### The change in volume per atom of AlInO3 (cubic perovskite) as a function of pressure

I sought the pressure at which the change in volume per atom of AlInO3 (cubic perovskite) comes to −2.8 % with a tolerance of 0.1 %, running PBEsol calculations in VASP at several settings. Calculations are available only at the following settings: 2, 4, 6 and 8 GPa.

I started the search at 2 GPa, where the value comes out as −1.0 %.

I began at one end of the range of settings, and the result there was too high. All remaining candidates lie on the opposite side, so the second run uses 6 GPa. It gives −2.8 %.

This lies within the tolerance of the target, so I end the search here, after two runs.